For C (diamond), an in-plane stress of 12.706 GPa is targeted, with a tolerance of 3.000 GPa. The biaxial strain in the (111) plane is varied, and each setting is calculated with PBEsol in VASP. The available runs cover the settings -2.4, -1.2, +1.2 and +2.4 %. No other setting can be run.

The search begins at -1.2 %, which gives -16.161 GPa.

The last result was too low. The correction follows from the fact that more stretching needs more tensile stress. The next run was made at +2.4 %. This gave 27.462 GPa.

Drawing a straight line through the last two points places the target near +1.2 %. At +1.2 %, the nearest setting, the result is 14.509 GPa.

This value is within the tolerance. The search ends after three runs.